# Target lattice parameter b for Se (C2/m) and the pressure that yields it

Target: a lattice parameter b of 3.7707 Å for Se (C2/m), within 0.0020 Å. The pressure is varied. Runs use r2SCAN in VASP. Runs are available only at 0, 0.5, 1 and 2 GPa.

The search starts at 0.5 GPa. The result is 3.8039 Å.

The value is too high, and pressure usually shortens the lattice parameters. So 2 GPa comes next. It gives 3.7718 Å.

This is within the tolerance. The search ends.